Which of 9 crystals that contain gallium has a band gap of 0.9 eV, within 0.1 eV? We calculate the band gap with PBE in SIESTA, one candidate after another.

The table below lists the known mean atomic mass of every candidate.

| candidate | structure | mean atomic mass (u) |
|---|---|---|
| Ga2SbN | P3m1 | 68.80 |
| Sc2Al3GaN6 | P-1 | 27.05 |
| CaGa2As2 | R-3m | 65.87 |
| YGaBN3 | P3m1 | 35.24 |
| GaInSbAs | Cm | 95.31 |
| ZnGa2Pt | P-3m1 | 99.98 |
| AlGa3Cu4O8 | P-3m1 | 38.65 |
| ScGaB2N4 | P-42m | 24.04 |
| Sc3GaN4 | Pmmm | 32.58 |

For crystals that contain gallium, earlier results link a higher mean atomic mass to a mostly smaller band gap, and the search relies on this link.

Our first calculation, for YGaBN3, gives a band gap of 1.3 eV. The result is too high. A higher mean atomic mass points to AlGa3Cu4O8, with 38.65 u, and the calculation gives 0.9 eV. The result matches the target within the tolerance, which identifies this crystal as the one sought.